At which biaxial strain in the (0001) plane does the volume per atom of Mg3ZnO4 (R3m) come to 10.188 Å³, within 0.020 Å³? This is answered with MACE-MPA-0 in MACE. The calculations cover only the settings -1, 0, +1 and +2 %.

The first setting is 0 %. It gives 9.870 Å³. So far the value is too low. It is known that stretching a crystal usually gives it more volume. The search therefore moves to +2 %, which gives 10.194 Å³. That is within the tolerance, so no further run is needed.